# Picking one of the single layers that contain chlorine to match an electron affinity

The aim is to find, among 12 single layers that contain chlorine, one with an electron affinity of 4.28 eV (tolerance 0.10 eV). Each candidate is calculated in turn with HSE06 in VASP 6.6.1. Before these calculations, all crystal structures were relaxed with PBEsol. Known band gaps from earlier calculations, per candidate:

| candidate | band gap (eV) |
|---|---|
| Sb2BrClO2 | 2.718 |
| Mg3BrCl5 | 7.043 |
| AgBiCl4 | 2.973 |
| LaCl3 | 6.657 |
| BiCl3 | 4.367 |
| CdHgCl4 | 4.131 |
| AsCl3 | 3.891 |
| SbCl3 | 3.679 |
| ZrSnN2Cl2 | 2.521 |
| MnNi2Cl6 | 3.693 |
| MgCl2 | 7.516 |
| CdNi2Cl6 | 4.310 |

Among single layers that contain chlorine, a larger band gap has mostly gone with a smaller electron affinity in earlier results, so the search uses that.

Sb2BrClO2 first: 4.60 eV. That is above target. Next is AgBiCl4, with a larger band gap of 2.973 eV. Result: 4.26 eV. This crystal meets the target within the tolerance. Total: two runs.